Screening of sheets that contain sulfur for a target effective hole mass

Among 8 sheets that contain sulfur, a crystal with an effective hole mass of 1.018 mₑ within 0.030 mₑ is sought. The effective hole mass is calculated for one candidate at a time, with LDA in GPAW 26.7.0 with local orbitals. Structural relaxation had been carried out separately, with r2SCAN+D3(BJ), prior to these calculations.

Listed below is the band gap of every candidate, as known from earlier calculations.

| candidate | form | band gap (eV) |
|---|---|---|
| GaIn3Se3S | 2 layers | 1.0 |
| SnSeS | single layer | 0.9 |
| W2TeSe2S | single layer | 1.4 |
| Sn2SeS3 | 2 layers | 0.9 |
| Hf2SnS6 | 2 layers | 0.8 |
| Mo2SeS3 | 2 layers | 0.9 |
| HfPtSe2S2 | single layer | 0.5 |
| MoS2 | 2 layers | 1.1 |

The choice is guided by earlier results for sheets that contain sulfur, in which a larger band gap mostly came with a larger effective hole mass.

1. The first candidate is HfPtSe2S2, with a calculated effective hole mass of 0.283 mₑ.
2. With the result too low, Hf2SnS6 is calculated next, as its band gap of 0.8 eV is larger. The value obtained is 0.343 mₑ.
3. A larger band gap is sought because the last value is too low. The candidate MoS2 (1.1 eV) is taken and gives 1.029 mₑ.

The crystal sought is thereby found, and no further candidates are examined.